Our task is to find the pressure at which Cr2AsP (P-6m2) has a net spin moment per atom of 0.96 μB, within 0.01 μB. Calculations with PBE, run in FLEUR MaX-R8.1, will answer it. Only the settings 0, 1.5, 3, 4.5 and 6 GPa are open to calculation, and no values in between can be tried.

The search opens with a run at 0 GPa, which gives 1.09 μB.

Starting at an end of the range gave a value that was too high. That leaves a single direction to search in, and the next choice is 1.5 GPa. It yields 1.06 μB.

A linear estimate from the last two runs puts the target near 6.5 GPa. The nearest setting we can use is 6 GPa, and it gives 0.97 μB.

The search is finished, since this value is close enough to 0.96 μB. It took three runs.